# The refractive index at 193 nm of ZnSnP2 (I-42d) as a function of biaxial strain in the (001) plane

For ZnSnP2 (I-42d), we seek the biaxial strain in the (001) plane at which the refractive index at 193 nm comes to 1.48 within 0.01, using r2SCAN calculations in VASP. Calculations are available only at -2, -1, 0, +1 and +2 %, so the answer must be chosen from these settings.

A first calculation at 0 % yields 1.44. This is too low, and one run does not show which way to go, so a second run follows at -1 %. It gives 1.41. A linear estimate from the last two results puts the target at about +1.3 %, so the run is made at +1 %, the closest setting available, and gives 1.48. This agrees with the target of 1.48 within the tolerance, so the search ends after three runs.